Which of 9 crystals of space group R3m has a minimum optical phonon frequency of 199 cm⁻¹, within 4 cm⁻¹? Candidates are calculated one at a time with PBE in VASP 6.6.1.

The following bulk moduli come from earlier calculations on the candidates.

```
candidate    bulk modulus (GPa)
RbScPBr                   32.59
LaScSb2O6                 63.60
CsKPtBr3Cl3                8.70
ScAlO3                   192.71
Zn4CdSeS4                 62.01
LiGaSe2                   30.70
SrCaNCl                   52.42
Al5As2PN2                 91.21
MgAlInO4                 157.12
```

Among crystals of space group R3m, earlier results show that a higher bulk modulus mostly goes with a higher minimum optical phonon frequency. This guides the choice of candidates.

1. Run 1: CsKPtBr3Cl3, giving 16 cm⁻¹.
2. The result lies below the target, so the search moves to a higher bulk modulus. ScAlO3, at 192.71 GPa, gives 199 cm⁻¹.

The crystal therefore meets the target 199 cm⁻¹, which completes the search.